The aim is to find, among 11 crystals of four elements, a crystal whose transverse speed of sound is 2.2 km/s within 0.1 km/s. Each candidate is calculated in turn with PET-OMat-S in UPET 0.3.1. Earlier calculations give the mean nearest-neighbour distance of each candidate, as listed below.

| candidate | mean nearest-neighbour distance (Å) |
|---|---|
| Al3InAg4Te8 (C2) | 2.71 |
| Cd4TeSeS2 (Cm) | 2.63 |
| InBPN (P3m1) | 1.83 |
| FePtSiGe (P2_1) | 2.35 |
| ScAgSeS (Cc) | 2.52 |
| ZrHfSiGe (P2_1/m) | 2.64 |
| Li2TaNbO6 (R-3) | 2.00 |
| Y2MgP2Br2 (R3m) | 2.64 |
| Co2PdIrSi4 (Pm) | 2.32 |
| AlB3As2P2 (R3m) | 2.06 |
| TiTaV2C4 (C2/m) | 2.10 |

For crystals of four elements, earlier results show that the transverse speed of sound is mostly lower when the mean nearest-neighbour distance is larger, so the next candidate is chosen with that in mind.

The first calculation, for Co2PdIrSi4, gives 3.1 km/s.

Since the value is too high, ScAgSeS follows, with its larger mean nearest-neighbour distance of 2.52 Å. The result is 1.4 km/s.

Linear estimate from the last two results: a mean nearest-neighbour distance of about 2.43 Å. The closest remaining candidate is FePtSiGe, at 2.35 Å, giving 2.2 km/s.

This crystal meets the target within the tolerance, which ends the search.